Control of the mean nearest-neighbour distance of FeRh2S4 (C2/m) by the strain along [001] under uniaxial stress

We ask at which strain along [001] under uniaxial stress the mean nearest-neighbour distance of FeRh2S4 (C2/m) reaches 2.2945 Å within 0.0009 Å, and answer this with PBEsol calculations in the unnamed code. We compute this quantity only at -1, 0, +1 and +2 %.

The first run, at 0 %, gives 2.2874 Å. Because stretching a crystal usually moves its atoms apart and the present value is too low, we choose +2 % as the next setting. It gives 2.2964 Å. We place the next run at +1 %, between 0 % and +2 %, whose results bracket the target, and obtain 2.2920 Å. Between +1 % and +2 %, two adjacent settings, the result passes through the target of 2.2945 Å without either run landing within the tolerance. The better of the two is +2 %, at 2.2964 Å. A linear estimate puts the crossing at roughly +1.6 %.